### Searching crystals of three elements for a target longitudinal speed of sound

The aim is a longitudinal speed of sound of 8.37 km/s, within 0.20 km/s, among 17 crystals of three elements. Each candidate gets its own PET-OMat-S calculation in UPET 0.3.1. Volumes per atom for each candidate, from earlier calculations:

| candidate | structure | volume per atom (Å³) |
|---|---|---|
| LaCeCu4 | F-43m | 17.890 |
| Ga2In3N5 | Cm | 14.239 |
| Sn2TeS | P4/mmm | 29.294 |
| Be4HgTe5 | I-4 | 24.990 |
| SrSnO3 | cubic perovskite | 13.908 |
| Ni2AsI | P-6m2 | 17.869 |
| Sc2ZrN3 | P-3m1 | 11.717 |
| Al2NiAu | P3m1 | 15.132 |
| V2AlC | R3m | 12.030 |
| Al2CoCu | Heusler | 12.398 |
| Al3CuRu2 | P4/mmm | 13.509 |
| Fe2TeSe | R-3m | 16.468 |
| Ti5C2N3 | C2/m | 9.841 |
| HfNb2N3 | P2/m | 11.271 |
| VSi4C5 | R3m | 10.720 |
| MgAgSn | half-Heusler | 23.494 |
| Zn6Se5S | P31m | 23.037 |

Among crystals of three elements, a larger volume per atom has mostly gone with a lower longitudinal speed of sound in earlier results, so the choice is made with that in mind. Al3CuRu2 is calculated first and gives 6.33 km/s. Too low. Next is VSi4C5, which has a smaller volume per atom (10.720 Å³), giving 10.37 km/s. The linear estimate from the last two results is a volume per atom of about 12.101 Å³. Of the crystals left, V2AlC, at 12.030 Å³, is nearest, and it gives 8.29 km/s. Close enough to 8.37 km/s. This crystal is the one, found after three runs.